For TiVSi4 (F222), the goal is a lattice parameter a of 4.687 Å within 0.003 Å, and the pressure that gives it is sought through PBE calculations in GPAW. The available settings were limited to 0, 1.5, 3 and 6 GPa.

A first run is made at 0 GPa and gives 4.701 Å. With the value too high, the choice of the next setting follows from the fact that pressure usually shortens the lattice parameters. It is 3 GPa, with a result of 4.671 Å.

From a linear estimate through the last two runs, the target lies near 1.4 GPa, so the next run is at 1.5 GPa, the closest setting available. It gives 4.686 Å. This is within the tolerance, and the search ends after three runs.